Task: find the biaxial strain in its plane at which the electron affinity of WSe2 (single layer) reached 4.07 eV, within 0.03 eV. Calculations were run with PBEsol in ABINIT. Settings available for the runs: 0, +1, +2 and +4 %. Nothing in between could be run.

The series began at 0 %, with a result of 3.46 eV. The result of the first run, made at an end of the range of settings, was too low. That left only the settings on one side. +1 % was tried next and gave 3.60 eV. The last two results, joined by a straight line, put the target near +4.4 %. The next run was at +4 %, the closest available, and gave 4.08 eV. The search ended here, since the result was inside the tolerance. Total: three runs.